Crystals of four elements screened by Young's modulus

The question was which of 13 crystals of four elements had a Young's modulus of 295 GPa, within 10 GPa. It was answered by PET-OMat-S calculations in UPET, one candidate after another. Before the search, the mean nearest-neighbour distance of each candidate was already known from earlier calculations:

| candidate | mean nearest-neighbour distance (Å) |
|---|---|
| Ti4NbCrN6 (P-3m1) | 2.117 |
| Mg3Zn2CdTe6 (P3m1) | 2.753 |
| ZrHfNb2N4 (Cmmm) | 2.237 |
| TiMnCo4Sn2 (P4/nmm) | 2.608 |
| NiPtRh2Pb8 (P422) | 2.927 |
| HfTaNb2N4 (Pmm2) | 2.218 |
| MnFeCo2Ni2 (P4mm) | 2.483 |
| AlGaSbAs (Pm) | 2.541 |
| LuScBiP (P2_1/m) | 2.772 |
| SrCa5Li3Pt3 (Cm) | 2.785 |
| VMn4Cr2W (R-3m) | 2.437 |
| ZnGeB2C (Pmn2_1) | 1.882 |
| ZnCd5Se3S3 (P3m1) | 2.557 |

Among crystals of four elements, a larger mean nearest-neighbour distance mostly went with a lower Young's modulus in earlier results, and the search made use of this. Mg3Zn2CdTe6 was taken as the first candidate. Its Young's modulus was 38 GPa. The value fell short of the target, so the search moved to a smaller mean nearest-neighbour distance, taking HfTaNb2N4 (2.218 Å). It gave 414 GPa. A straight line through the last two results put the target at a mean nearest-neighbour distance of about 2.387 Å. Of the crystals left, VMn4Cr2W came nearest (2.437 Å), and it gave 264 GPa. Being too low, this pointed to a crystal with a smaller mean nearest-neighbour distance. The choice was ZrHfNb2N4, with 2.237 Å, and it gave 290 GPa. This crystal met the target of 295 GPa and was therefore the one sought.